This memo describes a search for the biaxial strain in the (001) plane at which Sr3Zr3In2N2 (P-4m2) has a density of states near the Fermi level of 0.535 states/eV per atom, within 0.004 states/eV per atom. Each run is a calculation with PBE in CP2K 2026.2. Structural relaxation was done in advance with PBEsol, and these calculations start from the relaxed structures. Runs are possible at -2.4, -1.2, 0, +1.2 and +2.4 % and at no other setting.

We start at 0 %, which gives 0.545 states/eV per atom.

Since the result is too high and the direction is not known from a single run, we try −1.2 %. This gives 0.523 states/eV per atom. No available setting meets the tolerance. The target of 0.535 states/eV per atom lies between the results for the neighbouring settings −1.2 % and 0 %, but neither result is close enough. The nearer one is 0 %, at 0.545 states/eV per atom. A straight line between the two results reaches 0.535 states/eV per atom at about −0.5 %.